The thickness of a film with (0001) faces is varied for Na3Sb (P6_3/mmc). The aim is a mean nearest-neighbour distance of 3.094 Å, with a tolerance of 0.003 Å. VASP computes each run with r2SCAN. We can run the calculation at 4.8, 9.5, 14.3 and 19.1 Å, and at no other setting.

A run at 4.8 Å comes first. It returns 3.042 Å. An extreme setting was tried first. The value there is too low. Only one direction is left open. Setting 14.3 Å is run next. It yields 3.094 Å. The result is close enough to 3.094 Å. No further run is needed.